Which of 16 crystals of two elements has a volume per atom of 7.1 Å³, within 0.8 Å³? Candidates were calculated one at a time using PET-OMAD-S+D3(BJ) in UPET 0.3.1. The mean atomic mass was known for each candidate in advance:

```
candidate	structure	mean atomic mass (u)
CuP2	P2_1/c	41.83
LiCl	wurtzite	21.20
CO2	P4_12_12	14.67
SiO2	rutile	20.03
SnC	wurtzite	65.36
RuO4	C2/c	33.01
CO2	R-3c	14.67
AlSb	wurtzite	74.37
AlP	zinc blende	28.98
CrO3	Ama2	25.00
Bi2Te3	R-3m	160.15
SeO3	C2/m	31.74
BaB6	Pm-3m	28.88
MgS	P4_2/mnm	28.18
BN	wurtzite	12.41
BP	zinc blende	20.89
```

The choice was guided by earlier results for crystals of two elements, among which a higher mean atomic mass mostly went with a larger volume per atom.

BN was calculated first. Its volume per atom came out at 5.8 Å³. Since the value fell short of the target, SiO2 was chosen for its higher mean atomic mass of 20.03 u. The result was 7.8 Å³. The requirement was met, and no further crystals were examined.